For Zr3Si3N8 (R3), the biaxial strain in the (0001) plane is varied until the band gap comes to 3.188 eV within 0.007 eV. Method: mBJ, program: VASP. Prior to these calculations, all structures had been relaxed with r2SCAN. Runs are possible only at the following settings: -2.4, -1.2, 0, +1.2 and +2.4 %.

The search begins at 0 %, which gives 3.223 eV.
The value is above the target. A second run at −2.4 % is made to find the direction and gives 3.327 eV.
The linear estimate is about +0.8 %. Nearest setting: +1.2 %. Result: 3.204 eV.
The last step went the right way but not far enough, so +2.4 % is tried next. It gives 3.184 eV.
This meets the target of 3.188 eV within the tolerance. No further runs were made.